The question is at which pressure the volume per atom of Zn3P2 (Pn-3m) reaches 17.7 Å³, within 0.1 Å³. Calculations with PBE in GPAW 26.7.0 answer it. The set of accessible settings is limited to 0, 4, 8 and 12 GPa.

Run 1: 0 GPa. Result: 18.6 Å³. The last result was too high. It follows from physics that pressure lowers the volume per atom. The search accordingly proceeds to 8 GPa. The run gives 17.0 Å³. The last two results define a straight line. It meets the target near 4.5 GPa. The next run is at 4 GPa, the nearest available setting, and gives 17.7 Å³. The tolerance is met. The search concludes with three runs in total.